At which biaxial strain in the (0001) plane does the density of MgGeN2 (P3m1) come to 4.446 g/cm³, within 0.020 g/cm³? This was determined from PBE+D3 calculations in VASP. Apart from -3, -1.5, 0, +1.5 and +3 %, no settings are accessible to the runs.

Starting at +1.5 %, the result is 4.151 g/cm³. The value so far is too low. Since stretching a crystal usually lowers its density, the next run uses −1.5 %, which gives 4.348 g/cm³. The linear estimate based on the last two points is about −3.0 %. Since −3 % is the nearest setting that can be used, it was run next and yields 4.453 g/cm³. This meets the target: at −3 %, 4.453 g/cm³ is obtained, after three runs in total.